We searched 11 crystals of space group Cmmm for a mean nearest-neighbour distance of 3.05 Å within 0.03 Å, running MACE-MPA-0 in MACE 0.3.16 on one candidate at a time.

The table gives the mean atomic mass of each candidate, known in advance.

| candidate | mean atomic mass (u) |
|---|---|
| Mg3SnO4 | 32 |
| GaIn3S4 | 68 |
| ZrHfO4 | 56 |
| TaV | 116 |
| NbFeS4 | 46 |
| HfFeH2 | 59 |
| La3TiAl2O9 | 44 |
| ZrTiSe2S2 | 60 |
| Ge3PbTe4 | 117 |
| TiTeO4 | 40 |
| Co2NiRu | 69 |

The choice was guided by earlier results for crystals of space group Cmmm: a higher mean atomic mass mostly went with a larger mean nearest-neighbour distance.

1. First, La3TiAl2O9 was calculated and gave 2.06 Å.
2. Too low: the next choice was Ge3PbTe4, whose mean atomic mass was higher at 117 u. The result was 3.03 Å.

It met the target of 3.05 Å, so no further crystals were examined.